Calculations with PBEsol, run in VASP 6.6.1, are used to locate the share of K replaced by Cs at which the transverse speed of sound of KLaS2 (R-3m) comes to 2.22 km/s, with a tolerance of 0.02 km/s. Calculations are available at 0, 33.3, 66.7 and 100 % and at no other settings.

The first run, at 66.7 %, gives 2.29 km/s.

With only one value, and that one above the target, the direction of the next step is not yet known. A run at 100 % is therefore added, giving 2.22 km/s.

That is close enough to the target of 2.22 km/s, so no further run is needed.